We have 13 crystals that contain cadmium and want one with a volume per atom of 19.9 Å³, give or take 0.9 Å³. The volume per atom is calculated with SevenNet-0, using SevenNet 0.13.0, for one crystal at a time. The table below lists the mean atomic mass of each candidate, which is already known.

| candidate | structure | mean atomic mass (u) |
|---|---|---|
| ZnCdSnO4 | Pmma | 51.5 |
| CdFe | P6/mmm | 84.1 |
| MgCdW2O8 | P2 | 52.7 |
| MgZrCdGeO6 | R3 | 39.7 |
| CdSn2Pb3Te6 | Cmmm | 144.8 |
| MgZn2CdO4 | Ima2 | 41.4 |
| Mg2ZnCdSn4O12 | Pm | 44.7 |
| Zn3Cd3Se2S4 | P3m1 | 68.3 |
| Mg2CdAg | Heusler | 67.2 |
| Cd2Hg2Te3Se | Pmm2 | 136.0 |
| MgCdSe2 | R-3m | 73.7 |
| LaGaCd | P-6m2 | 107.0 |
| CdSi2SnO7 | C2 | 36.3 |

For crystals that contain cadmium, earlier results give a useful rule: the mean atomic mass and the volume per atom mostly rise together, so a higher mean atomic mass points to a larger volume per atom. We let this guide the search. Our first calculation is for MgCdSe2, with a result of 22.4 Å³. That is too high, so we turn to a crystal with a lower mean atomic mass: Mg2CdAg, with 67.2 u. It gives 19.9 Å³. So this crystal fits the target within the tolerance, and we stop here.